**Screening crystals that contain aluminium for a given band gap**

A band gap of 0.5 eV, within 0.1 eV, is the target. The 9 candidates are crystals that contain aluminium, and each is calculated individually with AM05 in VASP. Each crystal structure had first been relaxed using PBE.

The candidates and their known mean atomic masses are listed below.

```
candidate,structure,mean atomic mass (u)
AlB2N3,Cm,15.10
AlGaO3,Cm,28.94
Y4AlPd4Bi,P4/m,101.73
YSc2Al3N6,Cm,28.65
AlIn2AsP2,P3m1,65.58
YAl2InN4,P3m1,39.21
Mn6AlAuC2,P4/mmm,57.76
AlAuTeS,R3m,95.90
YAl5N6,C2/m,25.65
```

Within crystals that contain aluminium, earlier results show a trend. Those whose mean atomic mass is higher mostly have a band gap that is smaller. This trend guides which candidate is taken next.

The first calculation is for YAl5N6. It yields a band gap of 1.9 eV.

The result is above the target. The next candidate, AlIn2AsP2, has a higher mean atomic mass of 65.58 u and gives 0.5 eV.

The result meets the target of 0.5 eV within the tolerance. This crystal is the one sought, and the search ends after two runs.